Finding the strain along [0001] under uniaxial stress that gives Ga5As2P3 (R3m) the right mean nearest-neighbour distance

To settle which strain along [0001] under uniaxial stress yields a mean nearest-neighbour distance of 2.405 Å for Ga5As2P3 (R3m), within 0.001 Å, a series of CHGNet 0.3.0 calculations was run in the chgnet package. Because runs can only be performed at -1, -0.5, 0, +0.5 and +1 %, the question comes down to choosing among these settings.

At 0 %, the opening run comes out at 2.399 Å. So far the result is too low. Physics offers a guide here: stretching a crystal usually moves its atoms apart. Following that hint, the next run uses +0.5 % and yields 2.402 Å. On a linear estimate, the target lies at about +1.00 %. The nearest setting that can be used is +1 %, and it gives 2.405 Å. This result is close enough to the target of 2.405 Å, and the search stops.